## Matching a set formation energy across crystals that contain aluminium

The target is a formation energy of -0.6373 eV/atom, within 0.0300 eV/atom. The candidates are 13 crystals that contain aluminium. One candidate at a time is calculated with PET-MAD-S 1.6 in UPET.

Each candidate has a mean nearest-neighbour distance from earlier calculations. These values are collected in the table.

```json
[
  {"candidate": "AlGa2In3As6 (P3m1)", "mean nearest-neighbour distance (Å)": 2.51},
  {"candidate": "GaAlAs2 (Ima2)", "mean nearest-neighbour distance (Å)": 2.46},
  {"candidate": "Al2Os (Pnma)", "mean nearest-neighbour distance (Å)": 2.59},
  {"candidate": "TiNbAl4 (P2)", "mean nearest-neighbour distance (Å)": 2.71},
  {"candidate": "YAl2N3 (Cm)", "mean nearest-neighbour distance (Å)": 1.94},
  {"candidate": "Al5GaP2N4 (P3m1)", "mean nearest-neighbour distance (Å)": 1.97},
  {"candidate": "Al2PtIr (R-3m)", "mean nearest-neighbour distance (Å)": 2.59},
  {"candidate": "Al8Bi4As3P (R3m)", "mean nearest-neighbour distance (Å)": 2.52},
  {"candidate": "NbAl5 (P6_322)", "mean nearest-neighbour distance (Å)": 2.79},
  {"candidate": "Al5PtW2 (P4/mmm)", "mean nearest-neighbour distance (Å)": 2.73},
  {"candidate": "AlGaCuSe4 (I-4)", "mean nearest-neighbour distance (Å)": 2.40},
  {"candidate": "Al3InSbP3 (Pmm2)", "mean nearest-neighbour distance (Å)": 2.45},
  {"candidate": "Al2Ga3In3N8 (Cm)", "mean nearest-neighbour distance (Å)": 1.96}
]
```

For crystals that contain aluminium, the mean nearest-neighbour distance and the formation energy tend to rise together. A larger mean nearest-neighbour distance usually means a higher formation energy. The search uses this pattern.

1. First, Al3InSbP3 is calculated. It gives -0.4753 eV/atom.
2. This is above the target. The next candidate should have a smaller mean nearest-neighbour distance. The choice is Al5GaP2N4 (1.97 Å), which gives -0.9739 eV/atom.
3. The target is higher. Hence AlGaCuSe4 is tried, whose mean nearest-neighbour distance is larger at 2.40 Å. Its value is -0.6461 eV/atom.

With -0.6461 eV/atom, AlGaCuSe4 lies within the tolerance. The search is complete after three runs.